**The share of Se replaced by Te required for a given mean nearest-neighbour distance of Ga2SeS (single layer)**

Calculations with MACE-MPA-0 in MACE 0.3.16 are used to find the share of Se replaced by Te at which the mean nearest-neighbour distance of Ga2SeS (single layer) comes to 2.473 Å, allowing a deviation of 0.003 Å. It should be understood that results can be obtained solely at 0, 33.3, 66.7 and 100 %.

Starting at 0 %, one obtains 2.431 Å. A value that is too low at the extreme setting used first confines the search to one side. Accordingly, the next run is made at 66.7 % and gives 2.473 Å. This value lies within the tolerance, so no further runs are needed.